Goal: among 10 films that contain silicon, find one with a work function of 4.553 eV within 0.040 eV. The work function is computed with PBE in VASP for one candidate after another. For each candidate, the mean nearest-neighbour distance is known from earlier calculations:

| candidate | crystal structure | film | mean nearest-neighbour distance (Å) |
|---|---|---|---|
| CoNiRuSi6(100) | Imm2 | 5.7 Å | 2.33 |
| CoNiSi(110) | half-Heusler | 3.8 Å | 2.30 |
| HfPtSi2(010) | Pmc2_1 | 13.6 Å | 2.54 |
| NbMoSi4(100) | Cmmm | 6.9 Å | 2.59 |
| Ni2SiGe(010) | P2_1/m | 3.4 Å | 2.26 |
| MoSiC2(11-20) | R3m | 7.8 Å | 1.89 |
| CoNiSi4(11-20) | R-3m | 7.6 Å | 2.32 |
| SrAg2Si2(100) | I4/mmm | 6.6 Å | 2.61 |
| GaMoSi(0001) | P3_212 | 11.0 Å | 2.57 |
| VNiSi(110) | half-Heusler | 9.7 Å | 2.32 |

Earlier results for films that contain silicon show that those with a larger mean nearest-neighbour distance mostly have a smaller work function. This relation guides the choice among the candidates.

The first calculation, for HfPtSi2(010), gives a work function of 3.448 eV. Since the result is below the target, I picked a crystal with a smaller mean nearest-neighbour distance: MoSiC2(11-20), at 1.89 Å. It gives 4.569 eV. That is within tolerance of the target, so this is the crystal the search was for.